Target: a mean nearest-neighbour distance of 1.8366 Å for Si7C5 (P3m1), within 0.0010 Å. The setting varied is pressure, and each run is carried out with MEAM in LAMMPS 22 Jul 2025. Only the settings 0, 1.5, 3, 4.5 and 6 GPa are available for runs in this workflow.

Starting at 0 GPa gives a value of 1.8547 Å. Because pressure usually brings the atoms closer together and the current value is too high, the workflow selects 1.5 GPa as the next setting. It returns 1.8484 Å. Drawing a straight line through the two most recent points suggests about 4.3 GPa. The closest setting that can be used is 4.5 GPa, yielding 1.8362 Å. That is within the tolerance of the target value, and no further runs are needed.

A complete list of the runs, in chronological order, is given below.

```
pressure (GPa),mean nearest-neighbour distance (Å)
0,1.8547
1.5,1.8484
4.5,1.8362
```